The search covers 13 films that contain tellurium. The goal is an ionisation energy of 5.598 eV, within 0.070 eV. Each candidate is calculated in turn with PBEsol in VASP 6.6.1. The mean nearest-neighbour distance of each candidate is known from earlier calculations. The table lists it.

| candidate | crystal structure | film | mean nearest-neighbour distance (Å) |
|---|---|---|---|
| MgZnTe2(11-20) | P3m1 | 11.0 Å | 2.64 |
| MgCdTeS(11-20) | P3m1 | 6.5 Å | 2.51 |
| InTe(110) | C2/m | 16.6 Å | 2.90 |
| Cd5Te4S(11-20) | R3m | 6.8 Å | 2.69 |
| AlCuTe2(11-20) | P3m1 | 6.4 Å | 2.56 |
| SnPbTe2(110) | – | 10 Å, Sn at the surface | 3.09 |
| ZnCdTeSe(11-20) | P3m1 | 6.4 Å | 2.52 |
| Sc2Ni2SnTe(11-20) | R3m | 8.6 Å | 2.52 |
| Mg2Zn2Te3S(010) | Cm | 6.4 Å | 2.48 |
| MgHg2Te2S(11-20) | P3m1 | 6.7 Å | 2.60 |
| SrGeTeO6(11-20) | P312 | 10.2 Å | 1.93 |
| Cd2Hg3Te4Se(100) | Imm2 | 6.8 Å | 2.72 |
| MgHgTeSe(11-20) | P3m1 | 4.4 Å | 2.59 |

The candidates are films that contain tellurium. In earlier results for such crystals, a larger mean nearest-neighbour distance mostly went with a lower ionisation energy. This rule guides the search. First comes SrGeTeO6(11-20), with an ionisation energy of 6.866 eV. This is above the target. A candidate with a larger mean nearest-neighbour distance is needed, and MgCdTeS(11-20) (2.51 Å) is chosen. It gives 5.795 eV. That is too high. The next candidate has a larger mean nearest-neighbour distance. It is MgHgTeSe(11-20), at 2.59 Å, and it gives 5.825 eV. Against the rule of thumb, MgHgTeSe(11-20) moved the result further from the target. The mean nearest-neighbour distance alone does not settle it. The search continues. To lower the result, we selected a crystal with a larger mean nearest-neighbour distance: Cd5Te4S(11-20), at 2.69 Å. Its calculation yields 5.371 eV. A straight line through the last two results puts the target at a mean nearest-neighbour distance of about 2.64 Å. Of the candidates left, MgZnTe2(11-20) is closest, at 2.64 Å. It gives 5.531 eV. This is the crystal sought. The search took five runs.